Calculations with PW91 in Quantum ESPRESSO were used to find the biaxial strain in the (0001) plane giving TiSiC2 (P3m1) a minimum direct gap of 1.08 eV, within 0.01 eV. The crystal structures had been relaxed with LDA beforehand. No runs were possible between or beyond the listed settings, which were -1, 0, +1 and +2 %.

The first run, at 0 %, gave 1.13 eV. Too high so far. One run alone could not show the direction, and a second was made at +1 %, with 1.18 eV.

A straight line through the last two runs reached the target at about −1.0 %. The nearest setting available, −1 %, gave 1.08 eV. This was within the tolerance, and the search ended after three runs.